**Search over share of Pd replaced by Ir for a chosen density of Pd (fcc)**

For Pd (fcc), the share of Pd replaced by Ir giving a density of 14.6 g/cm³, to within 0.5 g/cm³, was sought through a series of calculations with PET-OMAD-S in UPET 0.3.1. The available settings were limited to 0, 25, 50, 75 and 100 %, and no runs were made at other values.

The first run, at 100 %, gave 22.7 g/cm³. The value from the first run was too high, and that run had already used a setting at the limit of the range. This left settings on one side only. The run with 75 % gave 20.1 g/cm³. A straight line through the last two runs reached the target at about 22 %. The nearest available setting, 25 %, gave 14.8 g/cm³. The result lay within the tolerance around the target of 14.6 g/cm³, so no further run was made.

The runs described above are listed below in the order in which they were made.

```
share replaced (%)  density (g/cm³)
100                            22.7
75                             20.1
25                             14.8
```